**Screening crystals of space group Pm for a desired density of states at the Fermi level**

Calculations with r2SCAN in the unnamed plane-wave code are used to find, among 8 crystals of space group Pm, a crystal with a density of states at the Fermi level of 0.347 states/eV per atom, within 0.007 states/eV per atom. The candidates are treated one at a time. The crystal structures used in these calculations had previously been relaxed with PBE.

The table below gives the mean atomic mass of the candidates, known before the search begins.

| candidate | mean atomic mass (u) |
|---|---|
| Ti3PtSi3Ge | 61.9 |
| Co3PtSi3Ge | 66.1 |
| CoPtSiGe | 88.7 |
| Ni3PtSi3Ge | 66.0 |
| PdPtIr2Si4 | 99.8 |
| PdPtSiGe | 100.6 |
| NiPtSiGe | 88.6 |
| PtIr3Si3Ge | 116.1 |

In selecting candidates, use is made of the observation, based on earlier results for crystals of space group Pm, that a higher mean atomic mass is mostly associated with a lower density of states at the Fermi level. The first candidate is Co3PtSi3Ge, with a density of states at the Fermi level of 0.281 states/eV per atom. To raise the result, a candidate with a lower mean atomic mass is selected, namely Ti3PtSi3Ge (61.9 u). It yields 0.575 states/eV per atom. A straight line through the last two results places the target at a mean atomic mass of about 65.2 u. Of the remaining candidates, Ni3PtSi3Ge comes nearest, with 66.0 u, and it gives 0.289 states/eV per atom. None of the untried candidates has a mean atomic mass between 61.9 u and 66.0 u, which is the range that the results and the guiding rule indicate for the wanted crystal. The search is therefore closed without a result. The nearest value obtained was 0.289 states/eV per atom, for Ni3PtSi3Ge.